## Finding the biaxial strain in the (001) plane at which Hf2GeSnO8 (Cmmm) reaches a chosen static permittivity

Our question concerns Hf2GeSnO8 (Cmmm): for which biaxial strain in the (001) plane is its static permittivity equal to 18.50, within a tolerance of 0.05? We answer it by calculation, using VASP with PBEsol. The available settings are limited to -0.5, 0, +0.5 and +1 %, and the answer must be sought among these.

A first calculation is made at 0 %. The result is 18.74. The result exceeds the target. With only one point, the right direction is unknown, so a second calculation follows at +1 %. It gives 19.52. A straight line through the last two results reaches the target at about −0.31 %. The nearest available setting is −0.5 %, which gives 18.49. The result meets the target of 18.50 within the tolerance, and no further runs are needed.